Screening crystals that contain titanium by density of states near the Fermi level

This section looks for a density of states near the Fermi level of 0.36 states/eV per atom among 11 crystals that contain titanium, with a tolerance of 0.03 states/eV per atom. Calculations use PBEsol in VASP and are done one by one.

Earlier calculations provide the volume per atom for all candidates. They are listed here.

\begin{tabular}{lrr}
\hline
candidate & structure & volume per atom (Å³) \\
\hline
Sr2TiNbO6 & P4/mmm & 12.43 \\
TiSn2 & I4/mcm & 21.63 \\
HfTiMo2Si4 & Pm & 14.71 \\
Ti2SiGe & P2/m & 14.83 \\
Ti3Ni3Si2Ge & P-62m & 13.07 \\
Ti6O & P-31m & 14.80 \\
TiWCO & R3m & 10.37 \\
ZrTiMoN3 & I4mm & 10.42 \\
TiNbSi2 & Heusler & 14.94 \\
HfTi8 & Amm2 & 16.94 \\
TiH2 & I4/mmm & 6.96 \\
\hline
\end{tabular}

Earlier results for crystals that contain titanium show that those with a larger volume per atom mostly have a higher density of states near the Fermi level. This guides the choice.

The search begins with TiSn2. The calculated density of states near the Fermi level is 0.79 states/eV per atom. Too high. Next is TiNbSi2, whose volume per atom is smaller at 14.94 Å³. The result is 1.03 states/eV per atom. Contrary to the rule of thumb, the result for TiNbSi2 moved away from the target. The volume per atom is not the only factor here. We go on. To bring the value down, a crystal with a smaller volume per atom is chosen. This is TiH2 (6.96 Å³), which gives 0.38 states/eV per atom. This crystal matches the target. No further candidates are needed.